The aim is to find the pressure at which CdTe (zinc blende) has a volume per atom of 25.6 Å³ (within 0.5 Å³), using LDA calculations carried out with the unnamed code. At -2, -1, 0, 0.9, 4.5, 9, 15, 22.5 and 30 GPa, and at no other setting, runs could be performed.

A value of 28.6 Å³ is obtained in the first run, at 9 GPa.

Because pressure lowers the volume per atom, a result that is too high points to 22.5 GPa as the next setting. That run gives 25.4 Å³.

With this value inside the tolerance, the search is complete.